### Finding the shear strain between [0001] and [11-20] at which Li2TaSbO6 (R3) reaches a target band gap

At which shear strain between [0001] and [11-20] does the band gap of Li2TaSbO6 (R3) reach 4.91 eV, within 0.01 eV? I answer this with HSE06@PBE calculations in GPAW. The geometries come from an earlier relaxation with PBEsol. I can run calculations only at the following settings: 0, +1.5, +3 and +4.5 %.

At 0 %, the result is 4.96 eV. My first run used the setting at one end of the range, and its result came out too high. That leaves only settings on one side, so I ran +1.5 % next, which gives 4.91 eV. This meets the target within the tolerance, which ends the search after two runs.